## Finding the biaxial strain in the (001) plane that gives BeTe (zinc blende) a chosen density

Calculations with PBEsol in GPAW are used to find out at which biaxial strain in the (001) plane the density of BeTe (zinc blende) equals 5.122 g/cm³, within 0.009 g/cm³. Only the following settings are available for runs: 0, +0.75, +1.5 and +2.25 %.

At 0 %, the starting point, the result is 5.140 g/cm³. Because stretching a crystal usually lowers its density, a result that is too high points toward +0.75 %. Running at +0.75 %, we obtain 5.096 g/cm³. No setting meets the target of 5.122 g/cm³. Its value lies between the results for the neighbouring settings 0 % and +0.75 %, but both miss the tolerance. The nearer one is 0 %, which gives 5.140 g/cm³. Interpolating linearly between them, the target would be reached at about +0.31 %.